For Nb2AsP (Cm), we look for the share of Nb replaced by Ta at which the longitudinal speed of sound equals 5.93 km/s within 0.05 km/s. Each run uses PET-MAD-S 1.6 in UPET 0.3.1. Our calculations admit no settings other than 0, 25, 50 and 75 %.

The first run, at 0 %, gives 6.32 km/s. With the first run at the outermost setting and its value too high, all remaining settings lie on a single side. The calculation therefore continues with 25 %, which yields 5.93 km/s. Here the result reaches the target of 5.93 km/s within the tolerance, and the search ends.